The question to be answered is at which share of Cu replaced by Ag the volume per atom of LiCuS (P4_2/mmc) reaches 14.736 Å³, within 0.200 Å³. It is answered by calculations with PET-OMAD-S in UPET. It is assumed that runs are possible at 0, 25, 50, 75 and 100 % and at no other settings.

The first run, at 75 %, gives 16.405 Å³. The value exceeds the target, but one run does not show which way to go. A further run at 100 % is made, and 17.327 Å³ is obtained.

From a linear estimate based on the last two results, the target should be reached near 30 %. The run is therefore made at 25 %, the closest setting available, and 14.695 Å³ is obtained. Since this lies within the tolerance, no further run is needed.